This page tracks a search: what biaxial strain in its plane brings the mean nearest-neighbour distance of MoTeSe (single layer) to 2.5847 Å, to within 0.0007 Å? The calculations use PBEsol in GPAW 26.7.0. We pick the answer from -1.5, -0.75, 0, +0.75 and +1.5 %, because those are the only settings we can run.

We begin with 0 %, which gives 2.5914 Å. So far the result is too high. We know that stretching a crystal usually moves its atoms apart, so the next run uses −0.75 % and gives 2.5879 Å. From the last two runs, a linear estimate gives about −1.44 %. The nearest setting we can use is −1.5 %, and it gives 2.5845 Å. With this result inside the tolerance, the search is complete.

The table below lists every run described above, in the order we made them.

| strain (%) | mean nearest-neighbour distance (Å) |
|---|---|
| 0 | 2.5914 |
| −0.75 | 2.5879 |
| −1.5 | 2.5845 |